The task: find the biaxial strain in the (110) plane at which Li2O (antifluorite) has a minimum direct gap of 6.82 eV, within 0.04 eV. We calculate with HSE06+D3(BJ) in VASP 6.6.1. All structures here are relaxed beforehand with PBEsol. Runs are available at 0, +1.2, +2.4 and +3.6 % and at no other setting, so the answer must be one of these.

At 0 %, our first run yields 7.12 eV. Our first choice is the setting at one end of the range, and the result is too high. Only one side is left to search. We continue with +1.2 %, which gives 6.93 eV.

The last two runs, joined by a straight line, put the target at about +1.9 %. We take +2.4 % as the nearest setting and find 6.74 eV. We find no setting within the tolerance. The results for +1.2 % and +2.4 % enclose the target, 6.82 eV, and +2.4 % lies closest at 6.74 eV. Drawing a straight line between the two, we estimate the target at about +1.9 %.